Which of the crystals of space group P4/mmm has the wanted maximum atomic spin moment

Using MS2 in VASP, we calculate the maximum atomic spin moment of 14 crystals of space group P4/mmm one by one until we find a maximum atomic spin moment of 2.707 μB within 0.080 μB. Before the calculations, all structures were relaxed with a different method, PBEsol. Before starting, it helps to collect what earlier calculations tell us about the density of states near the Fermi level of each candidate:

\begin{tabular}{lr}
\hline
candidate & DOS within 0.2 eV of the Fermi level (states/eV per atom) \\
\hline
Ba2TaFeO6 & 0.27 \\
MnFeNi6 & 0.41 \\
MnGa2Ru & 0.44 \\
Fe5Co3Pt2 & 0.55 \\
MnFePd6 & 0.65 \\
Ba2TaRuO6 & 0.21 \\
MnGa2Fe & 0.60 \\
Co6PdPt & 0.80 \\
MnGa2Ir & 0.36 \\
FeNiPt2 & 0.63 \\
Fe5Co4Pd & 0.51 \\
La2VNiO6 & 0.24 \\
MnGa2Cu & 0.34 \\
MnGa2Co & 0.38 \\
\hline
\end{tabular}

For crystals of space group P4/mmm, earlier results suggest a simple rule: a higher density of states near the Fermi level usually means a larger maximum atomic spin moment. We let this rule steer the search.

The first candidate is La2VNiO6, and its maximum atomic spin moment comes out as 1.421 μB.

The result is below target, so Fe5Co4Pd, with a higher density of states near the Fermi level of 0.51 states/eV per atom, is next. It gives 3.033 μB.

Drawing a straight line through the last two results, we expect the target at a density of states near the Fermi level of roughly 0.46 states/eV per atom. We take MnGa2Ru (0.44 states/eV per atom) and obtain 2.712 μB.

This is the crystal that meets the target of 2.707 μB, so the search is complete.